At which pressure does the lattice parameter c of SnBi2Te4 (I-4m2) reach 12.5276 Å, to within 0.0200 Å? Calculations with PBE in CP2K 2026.2 answer the question. The available runs cover 0, 1, 2, 3 and 4 GPa and nothing in between.

We start at 0 GPa and obtain 12.6585 Å. The value so far is too high. Since pressure usually shortens the lattice parameters, the next setting to try is 2 GPa, which gives 12.3926 Å. A straight line through the last two runs reaches the target at about 1.0 GPa. The nearest available setting is 1 GPa, which gives 12.5162 Å. This is within tolerance, so 1 GPa is the answer, giving 12.5162 Å after three runs.

Listed below, in order of execution, are the runs that the text has just walked through.

| pressure (GPa) | c (Å) |
|---|---|
| 0 | 12.6585 |
| 2 | 12.3926 |
| 1 | 12.5162 |